**Screening crystals of three elements for a target mean nearest-neighbour distance**

Among 10 crystals of three elements, one with a mean nearest-neighbour distance of 2.4663 Å, within 0.0300 Å, is sought. Calculations with PBEsol+U in Quantum ESPRESSO 7.5 are run one candidate at a time. The candidates and their known mean atomic masses are listed below.

| candidate | structure | mean atomic mass (u) |
|---|---|---|
| HgZnTe2 | P3m1 | 130.29 |
| HfTiO4 | I-4m2 | 48.39 |
| PbTiO3 | cubic perovskite | 60.61 |
| Zn3HgSe4 | P-4m2 | 89.08 |
| ZnHg3Te4 | Amm2 | 147.19 |
| Zn4Se3S | P-43m | 66.31 |
| MgZnO2 | Pmm2 | 30.42 |
| HfTiO4 | I4_1/a | 48.39 |
| MgCd2O3 | P-3m1 | 49.52 |
| MgZnO2 | P-4m2 | 30.42 |

Among crystals of three elements, a higher mean atomic mass mostly goes with a larger mean nearest-neighbour distance. This follows from earlier results and guides the search.

MgCd2O3 is the first candidate. It gives 2.2460 Å. Since the value is too low, we move to a higher mean atomic mass. The candidate is Zn3HgSe4 (89.08 u), which gives 2.4726 Å. This is the crystal we were looking for. No more candidates are needed.